We search for the biaxial strain in the (0001) plane at which the maximum zone-centre phonon frequency without LO shift of Ti2BrN (P-6m2) reaches 377.5 cm⁻¹ within 2.0 cm⁻¹, computing each run with PBE in CP2K. Runs are possible only at -1, 0, +1 and +2 %, and the search therefore stays within this set.

We begin with a run at 0 %. It gives 392.3 cm⁻¹. This is too high, and one run does not show which way to go, so we make a second run at +2 %. It gives 364.6 cm⁻¹. A straight line through the two latest runs points to about +1.1 %. The closest available setting, +1 %, returns 378.2 cm⁻¹. This lies within the tolerance, and the search ends after three runs.